Which of the crystals of space group P4mm has the wanted maximum zone-centre phonon frequency without LO shift

The aim is to identify, among 16 crystals of space group P4mm, a crystal with a maximum zone-centre phonon frequency without LO shift of 189 cm⁻¹ within 20 cm⁻¹, calculating the maximum zone-centre phonon frequency without LO shift of one candidate after another with PET-OMat-S in UPET. What is known beforehand is the mean atomic mass of each candidate, as given below.

| candidate | mean atomic mass (u) |
|---|---|
| Co3Cu3Pt2 | 94.7 |
| Cd3CoNi3Ag | 85.0 |
| ZnFeCuMo | 70.2 |
| Ni3PdPt4 | 132.9 |
| Sr2NbGaN4 | 49.2 |
| ScTaFeCo | 85.2 |
| TiAlCoCu | 49.3 |
| MgIn2Si2 | 62.0 |
| Ca2Hg2SbAs | 113.0 |
| Cd2Co3Ni3N2 | 60.6 |
| NbRu2Mo | 97.7 |
| Mn2Al2GaSi | 43.6 |
| Au5Pd3 | 163.0 |
| Ti2CuRu | 65.1 |
| V2CdC2 | 47.7 |
| Mn2FeNi | 56.1 |

Within crystals of space group P4mm, previous results suggest that a higher mean atomic mass usually comes with a lower maximum zone-centre phonon frequency without LO shift, so the mean atomic mass serves as a guide.

1. The first candidate is NbRu2Mo, with a calculated maximum zone-centre phonon frequency without LO shift of 217 cm⁻¹.
2. That is too high, so a crystal with a higher mean atomic mass is chosen next: Ni3PdPt4, whose mean atomic mass is 132.9 u. It gives 239 cm⁻¹.
3. With Ni3PdPt4 the value went the wrong way, despite what the mean atomic mass suggested, so more than the mean atomic mass is at work here. Further candidates follow. As the result is too high, the search moves to a higher mean atomic mass and takes Au5Pd3 (163.0 u), which comes out at 185 cm⁻¹.

The result lies within the allowed deviation from the target, and this crystal ends the search.